Setting the strain normal to the plane of B2AsN (P-4m2) through the biaxial strain in the (001) plane

Here is the question. At which biaxial strain in the (001) plane does the strain normal to the plane of B2AsN (P-4m2) reach -0.9 %, within 0.1 %? We answer it with LDA calculations in SIESTA. The catch is that runs exist for -2, -1, +1 and +2 % and for nothing in between.

The search begins at -2 %, which gives 0.9 %. Right now we are too high. From physics, a crystal that is stretched in a plane usually gets thinner across it. So the next run should use -1 %. That run gives 0.5 %.

A linear estimate from the last two points puts the target near +2.5 %. We run at +2 %, the closest available setting. That gives -0.9 %. This is close enough to -0.9 %. We are done, after three runs.